## Log: lattice parameter c of Li2AlGaTe4 (Pc) as a function of share of Te replaced by Se

Using PET-OMat-S in UPET, I vary the share of Te replaced by Se until the lattice parameter c of Li2AlGaTe4 (Pc) is 6.88 Å to within 0.03 Å. Runs are possible at 0, 37.5, 50, 75 and 100 % and at no other setting.

The first run, at 50 %, gives 7.18 Å.

The value is above the target. To find out which way to move, I ran 100 %, which gives 6.89 Å.

Good enough: the result is within tolerance, and I made two runs in total.